Here we look for the share of Ga replaced by Al at which the volume per atom of ScGaO3 (R32) equals 10.074 Å³, within 0.030 Å³, based on PBEsol calculations in VASP. Runs are available only at the following settings: 0, 25, 50, 75 and 100 %.

The first calculation is done at 50 % and comes out at 10.356 Å³. The value is above the target, and a single run cannot tell the direction. A second run at 0 % gives 10.679 Å³. A linear estimate based on the last two runs suggests 94 %. Since 100 % is the nearest setting available, that is where the next run goes. It gives 10.061 Å³. That is within the tolerance, so the search ends here.